The question is which of 17 crystals of space group Pm reaches a formation energy of -0.257 eV/atom within 0.030 eV/atom. Each candidate gets its own PBE+D3(BJ) calculation in Quantum ESPRESSO. Each candidate is listed with its mean atomic mass, known beforehand.

| candidate | mean atomic mass (u) |
|---|---|
| AlGa3C2O2 | 36.52 |
| SiSnSe2S2 | 61.48 |
| Sb2AsPO8 | 39.78 |
| CdGeI4 | 115.44 |
| AlInTeSe | 87.09 |
| AlGa3In4Se4S4 | 71.22 |
| GeSn3Se7S | 84.47 |
| Sb4S4I3Br | 89.66 |
| AlB7Sb2N6 | 26.89 |
| AlGaIn2Te2Se2 | 92.44 |
| Al3B5N8 | 15.44 |
| LiInBiSb7Te14 | 123.73 |
| Bi3SbTe6 | 151.43 |
| Bi4Sb4Te5Se6S | 123.34 |
| InBiSb6Te12 | 129.28 |
| Bi4S4ICl3 | 99.78 |
| Bi4Te5Se | 155.29 |

The choice is guided by earlier results for crystals of space group Pm, where a higher mean atomic mass has mostly come with a higher formation energy.

1. The first candidate is LiInBiSb7Te14, and its formation energy comes out as -0.208 eV/atom.
2. Too high, so I move to a lower mean atomic mass and pick CdGeI4 (115.44 u). The result is -0.752 eV/atom.
3. To bring the value up I go to a higher mean atomic mass: Bi4Sb4Te5Se6S at 123.34 u gives -0.286 eV/atom.

I stopped here, since this crystal fits the target of -0.257 eV/atom.